Objective: the biaxial strain in the (100) plane at which W4Se5S3 (Cm) has a density of 9.69 g/cm³, to within 0.04 g/cm³. Method: GFN1-xTB as implemented in tblite. Calculations are available only at the following settings: -3.6, -2.4, -1.2 and 0 %.

The first setting, 0 %, yields 9.37 g/cm³. The result so far is too low. Given that stretching a crystal usually lowers its density, -2.4 % is chosen next and yields 9.78 g/cm³. The target lies between the results at -2.4 % and 0 %. The intermediate setting -1.2 % gives 9.57 g/cm³. The search ends without a match. Adjacent settings -2.4 % and -1.2 % bracket the target of 9.69 g/cm³, yet both results fall outside the tolerance. The nearest result is 9.78 g/cm³, from -2.4 %, and a straight line between the two reaches the target near -1.9 %.